The question was which of these 14 crystals that contain gallium reaches a mean nearest-neighbour distance of 2.6167 Å, give or take 0.0300 Å. I worked through them one by one with LDA in VASP.

For guidance I used the known mean atomic mass of each candidate, given in this table.

```
candidate     structure  mean atomic mass (u)
HfGa3Ni12        P4/mmm                  68.2
AlGa3P4           P-43m                  45.0
Ga4In2Sb3As3       P3m1                  91.5
AlGa3Sb4           Amm2                  90.4
AlGa3O6              R3                  33.2
LiGaInPt          F-43m                  96.6
CsRbGa2BrCl5       Imm2                  61.5
GaInAs2             R3m                  83.6
GaInO3              R3c                  46.5
AlGaIn4N6          P3m1                  53.3
AgGaS2            I-42d                  60.4
CsGaCuAs2         P-4m2                  83.2
Mn6GaAgN2         Fm-3m                  53.5
ScGa3C3           P-6m2                  41.5
```

For crystals that contain gallium, previous results suggest that a higher mean atomic mass tends to mean a larger mean nearest-neighbour distance, and I picked candidates accordingly.

The first candidate was AlGaIn4N6. Its mean nearest-neighbour distance is 2.0155 Å.

As the last result was too low, the search moved to a higher mean atomic mass and took LiGaInPt (96.6 u), giving 2.7159 Å.

Following a straight line through the last two results, the target lies at a mean atomic mass of about 90.5 u. The nearest crystal left is AlGa3Sb4 (90.4 u), and its result was 2.6268 Å.

So this is the crystal I was looking for, and I stopped after three runs.